### The density of BaZrO3 (cubic perovskite) as a function of pressure

Calculations with PBE, run in Quantum ESPRESSO 7.5, were set up to find the pressure at which the density of BaZrO3 (cubic perovskite) reached 6.12 g/cm³, give or take 0.01 g/cm³. Only a fixed set of settings was available for the simulations: 0, 1.5, 3 and 4.5 GPa.

The initial run was made at 0 GPa and gave 6.06 g/cm³.

The value so far was too low. Since pressure raises the density, the next run used 1.5 GPa, which gave 6.12 g/cm³.

That settled it. The result lay within the tolerance, and two runs had been enough.